The search concerns 8 crystals that contain arsenic. The aim is to find one with a volume per atom of 27.23 Å³ ± 0.60 Å³, calculating the candidates one at a time with HSE06 in the unnamed code. For all candidates, the mean atomic mass is known in advance. The values are as follows.

```
candidate  structure  mean atomic mass (u)
MgSiAs2        I-42d                  50.6
Si3As4        P6_3/m                  54.8
ZnTlAsSe         R3m                 105.9
MoAs            Pnma                  85.4
BaMg2As2       P-3m1                  67.2
Ti3AsO2        P-3m1                  41.8
CuGeAsS          R3m                  60.8
Fe3As       P6_3/mmc                  60.6
```

In earlier results for crystals that contain arsenic, the mean atomic mass and the volume per atom mostly rise together: a higher mean atomic mass comes with a larger volume per atom. The search uses this.

For the first candidate, CuGeAsS, the calculated volume per atom is 20.32 Å³. Since the value is too low, the search moves to a higher mean atomic mass. MoAs, with 85.4 u, gives 15.88 Å³. MoAs does not follow the expected trend, since its result lies further from the target. The mean atomic mass is not the only influence. The search is continued. To raise the value, a candidate with a higher mean atomic mass is taken: ZnTlAsSe, at 105.9 u. The result is 27.03 Å³. The search is complete. This crystal is the one that was looked for.